# Screening crystals that contain tin by formation energy

The aim is to identify, among 10 crystals that contain tin, a crystal with a formation energy of 0.3371 eV/atom within 0.0300 eV/atom, calculating the formation energy of one candidate after another with PET-OMat-S in UPET.

Values of the mean nearest-neighbour distance from earlier calculations are available for all candidates and are shown below.

```
candidate           mean nearest-neighbour distance (Å)
LaCeAl2Sn2 (P-6m2)                                2.884
Zn2GeSnAs4 (Aem2)                                 2.484
CoAuSn2 (P3m1)                                    2.618
GaCu2Ag4Sn (Amm2)                                 2.803
Sn2PN (R-3m)                                      2.570
Sn2Pb6Se5S3 (Pm)                                  2.945
Co3SnC (Pm-3m)                                    2.079
Mn2CoCuGeSn (P3m1)                                2.524
Fe2CoSn3 (Cmmm)                                   2.627
Si3Sn2C5 (P3m1)                                   1.962
```

The choice is guided by earlier results for crystals that contain tin, in which the formation energy mostly falls as the mean nearest-neighbour distance rises.

The search opens with Mn2CoCuGeSn, for which the result is −0.0026 eV/atom.

The value is too low, which points to a smaller mean nearest-neighbour distance. The next choice, Co3SnC at 2.079 Å, yields −0.0087 eV/atom.

Contrary to the rule of thumb, Co3SnC took the result further from the target, which shows that the mean nearest-neighbour distance does not decide the matter alone. The search goes on. To bring the result up, a crystal with a smaller mean nearest-neighbour distance is needed, and Si3Sn2C5, with a mean nearest-neighbour distance of 1.962 Å, gives 0.3179 eV/atom.

The target of 0.3371 eV/atom is met by Si3Sn2C5, at 0.3179 eV/atom, after three runs in total.